### Finding the strain along [1-100] under uniaxial stress at which HfSe2 (CdI2 type) reaches a target volume per atom

The exercise asked at which strain along [1-100] under uniaxial stress the volume per atom of HfSe2 (CdI2 type) reached 25.41 Å³, within 0.03 Å³. Calculations with HSE06+D3 in VASP 6.6.1 were used to answer it. Runs could be carried out only at -1.6, -0.8, 0, +0.8 and +1.6 %, so the search was restricted to these settings.

The first run, at 0 %, gave 25.53 Å³. The result so far was too high. Since stretching a crystal usually gives it more volume, the next run used -1.6 %, which gave 25.26 Å³. From the last two runs, a linear estimate put the target at about -0.71 %. The nearest setting we could use was -0.8 %. It gave 25.40 Å³. With the result inside the tolerance around the target of 25.41 Å³, the search finished after three runs.